Calculations in UPET with PET-OMat-S give the maximum zone-centre phonon frequency without LO shift of one candidate at a time. The search covers 9 crystals of space group Cmmm that contain fluorine. The target is 497 cm⁻¹, within 2 cm⁻¹. From earlier calculations, we already have the mean nearest-neighbour distance for each candidate:

| candidate | mean nearest-neighbour distance (Å) |
|---|---|
| MnNiF4 | 2.05 |
| MgNiF4 | 2.02 |
| FeNiF4 | 2.04 |
| MgMnF4 | 2.04 |
| LiFeF4 | 1.96 |
| NiCuF4 | 1.97 |
| CoNiF4 | 2.03 |
| CaCoF4 | 2.09 |
| CdCoF4 | 2.09 |

Among crystals of space group Cmmm that contain fluorine, a larger mean nearest-neighbour distance mostly goes with a lower maximum zone-centre phonon frequency without LO shift. Earlier results show this. We use it to pick the next candidate. For LiFeF4, the first candidate, the calculation gives 516 cm⁻¹. Too high. We move to a larger mean nearest-neighbour distance and pick MgNiF4 (2.02 Å). The result is 501 cm⁻¹. The value is above the target. Next is CoNiF4, with a larger mean nearest-neighbour distance of 2.03 Å. It gives 496 cm⁻¹. Close enough. This is the crystal with a result near 497 cm⁻¹, and no more candidates are needed.